Task: find the biaxial strain in the (010) plane that brings the density of IrRu3 (Pmm2) to 15.15 g/cm³ (tolerance 0.03 g/cm³). Method: PET-MAD-S 1.6, program: UPET. Admissible settings: -1.5, -0.75, 0, +0.75 and +1.5 %. No intermediate values can be computed.

A first calculation at 0 % returns 15.00 g/cm³.
The value so far is too low. Since stretching a crystal usually lowers its density, the next run uses −0.75 %. It gives 15.17 g/cm³.
The deviation from the target 15.15 g/cm³ is within the tolerance. The search ends here.